A crystal with the wanted minimum direct gap among crystals of three elements

Question: which of 13 crystals of three elements reaches a minimum direct gap of 6.6 eV, to within 0.2 eV? Candidates are run one after another with HSE06 in VASP 6.6.1. All geometries were relaxed with PBEsol first, and the values here were calculated on those. The table below gives the known mean atomic mass of each candidate.

| candidate | mean atomic mass (u) |
|---|---|
| GeSiC2 (P3m1) | 31.18 |
| SiGeO4 (P-42_1m) | 27.45 |
| Si3Ge3N8 (Pm) | 29.59 |
| CaAs2O6 (P-31m) | 31.77 |
| Sr2TiO4 (I4/mmm) | 41.01 |
| Al2In3P5 (I-4m2) | 55.33 |
| ScAgS2 (R3m) | 54.24 |
| Li2TiF6 (P4_2/mnm) | 19.53 |
| HfTiO4 (P2_12_12) | 48.39 |
| ZnGeAs2 (I-42d) | 71.96 |
| V2PbO6 (Pnma) | 45.01 |
| Tl3AsSe3 (R3m) | 132.14 |
| ZrTiO4 (I4_1md) | 33.85 |

The choice is guided by earlier results for crystals of three elements, where the minimum direct gap is mostly smaller when the mean atomic mass is higher.

The search begins with GeSiC2, at 4.9 eV. That is too low, so next comes a crystal with a lower mean atomic mass: Li2TiF6, at 19.53 u. It gives 6.7 eV. This is the crystal the search was after, found after two runs.